Sought here is the pressure that gives TaSO (Cmmm) a lattice parameter b of 8.398 Å within 0.006 Å. The values come from PET-OMat-S in UPET. At settings other than 0, 2, 4, 6 and 8 GPa, no runs can be done.

First run: 0 GPa, giving 8.517 Å. So far the result is too high. Because pressure usually shortens the lattice parameters, the search turns to 4 GPa. The run there gives 8.452 Å. A straight line through the last two runs reaches the target at about 7.3 GPa. The nearest available setting, 8 GPa, gives 8.394 Å. This falls within the tolerance, so the search for 8.398 Å ends with three runs.